The density across crystals of space group P3m1 and the search for a desired value

Calculations with VASP, using PBEsol, are performed candidate by candidate in order to find which of 10 crystals of space group P3m1 has a density of 6.840 g/cm³, within 0.200 g/cm³. The table below gives the mean atomic mass of each candidate, which is known in advance.

| candidate | mean atomic mass (u) |
|---|---|
| MgCdSn2O4 | 54.77 |
| YGa2N3 | 45.06 |
| Au3Bi2Sb | 188.44 |
| Ni6Ru2Si3Ge | 59.27 |
| ZrSi3Ge3C | 50.67 |
| AlCo2SiGe | 49.11 |
| TaNb2CN2 | 67.80 |
| TiTaMoP3 | 69.61 |
| Ge3Pb2C3 | 83.54 |
| CrFeTeS | 66.88 |

Which candidate to try is decided with reference to crystals of space group P3m1, for which earlier work shows that a higher mean atomic mass is mostly accompanied by a higher density.

1. First in line is TaNb2CN2, with a calculated density of 10.390 g/cm³.
2. The next candidate, AlCo2SiGe, has a lower mean atomic mass, namely 49.11 u, since the last result was too high. Its value is 6.480 g/cm³.
3. Of the candidates not yet calculated, ZrSi3Ge3C, with a mean atomic mass of 50.67 u, lies nearest to the linear estimate of 50.83 u. It gives 4.291 g/cm³.
4. That ZrSi3Ge3C moves the result away from the target indicates that the mean atomic mass is only a partial guide. The search is continued. As the result falls short of the target, the next candidate should have a higher mean atomic mass. CrFeTeS, with 66.88 u, yields 6.868 g/cm³.

The result agrees with the target of 6.840 g/cm³ to within the tolerance, so this crystal is the one required.